Which of 11 crystals of space group Pm-3m has a volume per atom of 35.267 Å³, within 1.000 Å³? We calculate the volume per atom one candidate at a time with r2SCAN in the unnamed plane-wave code.

We already have the mean atomic mass for all candidates, as listed below.

```
candidate  mean atomic mass (u)
Sc                           45
ScPt3Sb                     150
K3OF                         30
Yb                          173
CaPb3S4                      99
Na3OF                        21
Br                           80
La3ScAs4                     95
K3SBr                        46
LaB6                         29
TiCo3H                       45
```

For crystals of space group Pm-3m, earlier results suggest a simple guide: a higher mean atomic mass usually comes with a larger volume per atom. We start with ScPt3Sb, whose volume per atom comes out as 23.107 Å³. We need to go up, so we try a higher mean atomic mass: Yb at 173 u, which gives 35.689 Å³. With this result within the tolerance, we have found our crystal after two runs in total.